# Finding a crystal with a set maximum atomic spin moment among crystals that contain palladium

To find the crystal among 10 crystals that contain palladium whose maximum atomic spin moment is 0.765 μB, within 0.090 μB, the candidates were calculated one by one with FLEUR at the PBEsol level. The following table summarises the density of states near the Fermi level of each candidate as known from earlier calculations.

| candidate | structure | DOS within 0.2 eV of the Fermi level (states/eV per atom) |
|---|---|---|
| NiPd | Pmmn | 1.6 |
| FePd | WC type | 0.9 |
| Ni3Pd | Pmmm | 1.6 |
| FeCoPd | P3m1 | 1.2 |
| CoNiPd2 | P-6m2 | 1.3 |
| Fe2PdPt | Cmmm | 0.6 |
| Co2NiPd | P2_1/m | 1.0 |
| Fe2Ni2PdPt3 | Pmm2 | 0.9 |
| Fe3Pd2 | I4/mmm | 0.8 |
| Mn2Fe2Ni3Pd | P4mm | 0.8 |

Among crystals that contain palladium, previous results suggest that when the density of states near the Fermi level is higher, the maximum atomic spin moment is mostly smaller, so this relation was used to select candidates.

Starting with FeCoPd, the maximum atomic spin moment comes out as 2.721 μB.

The value is above the target, so the search moves to a candidate with a higher density of states near the Fermi level. This is NiPd, whose density of states near the Fermi level is 1.6 states/eV per atom, and it gives 0.819 μB.

That is within the tolerance, which identifies this crystal as the one being searched for.